**Determination of the biaxial strain in the (100) plane at which Ga2Se3 (Cc) attains a given density**

The question to be answered is at which biaxial strain in the (100) plane the density of Ga2Se3 (Cc) reaches 4.955 g/cm³, within 0.006 g/cm³. It is answered by calculations with PET-MAD-S 1.6 in UPET. Calculations can be carried out at the following settings only: -1.5, -1, -0.5 and 0 %.

At −0.5 %, the calculation yields 4.999 g/cm³. The next setting is fixed by the observation that stretching a crystal usually lowers its density. As the present value is too high, the run is made at 0 %. It gives 4.958 g/cm³. The required value, 4.955 g/cm³, is reproduced within the tolerance, and the search is concluded.